For Y2ScInN4 (C2/m), the strain along [001] under uniaxial stress is varied until the band gap comes to 0.869 eV, within 0.003 eV. The calculations use LDA in CP2K 2026.2. The choice of setting is restricted to -2.4, -1.2, 0, +1.2 and +2.4 %.

The search begins at 0 %, which gives 0.826 eV. The value is too low, and a single point gives no direction. A second run at −2.4 % gives 0.867 eV. This matches the target within tolerance. Two runs in total.